The task: find the share of Ga replaced by Al at which GaInP2 (P3m1) has a density of 3.793 g/cm³, within 0.040 g/cm³. We use PBEsol in VASP for each run. Only a fixed set of settings can be run: 0, 25, 50, 75 and 100 %.

We start at 0 %. The result is 4.523 g/cm³. The first run sat at one end of the settings, and the value was too high. There is nowhere to go but the other way. So the next run uses 25 %, which gives 4.319 g/cm³. The linear estimate from the last two runs is about 89 %. The nearest setting is 100 %. There we get 3.717 g/cm³. The target is somewhere between the runs at 25 % and 100 %. We pick 75 % from that range. The result is 3.918 g/cm³. So no setting hits the target. The target, 3.793 g/cm³, falls between the results for 75 % and 100 %, two neighbouring settings, but both miss by more than the tolerance. The best we have is 100 %, which gives 3.717 g/cm³. A straight line between the two results would reach the target near 91 %.